**Tuning the volume per atom of Ti2AlN (P6_3/mmc) by biaxial strain in the (0001) plane**

Which biaxial strain in the (0001) plane gives Ti2AlN (P6_3/mmc) a volume per atom of 13.07 Å³, within 0.02 Å³? Runs with SevenNet-0 in SevenNet settle it. Only -2.4, -1.6, -0.8 and 0 % are available as settings for the runs.

At 0 %, the first result is 13.30 Å³.

The value so far is too high. Since stretching a crystal usually gives it more volume, the next setting is -0.8 %, which gives 13.18 Å³.

From a straight line through the last two points, the target lies at about -1.53 %. At -1.6 %, the nearest available setting, the run gives 13.06 Å³.

That meets the target 13.07 Å³ within the tolerance. Search complete after three runs.